Goal for In2CS (P3m1): find the biaxial strain in the (0001) plane that gives a density of 5.355 g/cm³, to within 0.010 g/cm³. Runs are done in VASP 6.6.1 at the PBEsol level. Runs can be done only at -1, 0, +1 and +2 %.

Starting at 0 %, the calculation gives 5.518 g/cm³. Current value too high. As stretching a crystal usually lowers its density, +2 % is the setting to try now. It gives 5.355 g/cm³. This meets the target of 5.355 g/cm³. Search ends.